I want to find which of 8 crystals of two elements has a band gap of 17.6 eV, within 0.3 eV. I calculate the band gap for one candidate at a time with M11 in VASP. The structures are not relaxed at this level. I took them from an r2SCAN+D3(BJ) relaxation done beforehand. Known beforehand for all candidates: the mean atomic mass, as follows.

```
candidate    structure  mean atomic mass (u)
CF4               C2/c                    18
SiF4              C2/c                    21
BeSe       zinc blende                    44
BeSe             P-3m1                    44
SnF4              C2/c                    39
GeF4              C2/c                    30
BeSe         NiAs type                    44
BeSe          wurtzite                    44
```

From what I have seen before for crystals of two elements, the band gap tends to fall as the mean atomic mass rises. I pick candidates on that basis.

1. The first candidate is BeSe (NiAs type), and its band gap comes out as 5.7 eV.
2. Too low. I moved to CF4, whose mean atomic mass is lower (18 u), and got 17.4 eV.

That matches 17.6 eV within tolerance, so I have my crystal.